**Which of the crystals of three elements has the wanted band gap**

You want to know which of 9 crystals of three elements comes to a band gap of 1.64 eV, give or take 0.20 eV. I work through them one at a time with PBE+D4 in the unnamed code.

For each candidate, the mean atomic mass is already known. The table gives it.

<table>
<tr><th>candidate</th><th>structure</th><th>mean atomic mass (u)</th></tr>
<tr><td>CsPbCl3</td><td>cubic perovskite</td><td>89</td></tr>
<tr><td>Ge2Sb2Te5</td><td>P-3m1</td><td>114</td></tr>
<tr><td>KMgF3</td><td>cubic perovskite</td><td>24</td></tr>
<tr><td>ZrSiO4</td><td>I4_1/amd</td><td>31</td></tr>
<tr><td>BaSnO3</td><td>cubic perovskite</td><td>61</td></tr>
<tr><td>Lu2AlSb2</td><td>Immm</td><td>124</td></tr>
<tr><td>K4HgGe2</td><td>R-3m</td><td>72</td></tr>
<tr><td>CsSnI3</td><td>cubic perovskite</td><td>126</td></tr>
<tr><td>LiInTe2</td><td>chalcopyrite</td><td>94</td></tr>
</table>

The choice follows a trend from earlier results for crystals of three elements: a higher mean atomic mass mostly comes with a smaller band gap.

The first candidate is CsPbCl3, with a band gap of 2.09 eV. Since the result lies above the target, I pick LiInTe2, whose mean atomic mass is higher at 94 u. It gives 1.52 eV. This lies within the tolerance, so the search ends with this crystal after two runs.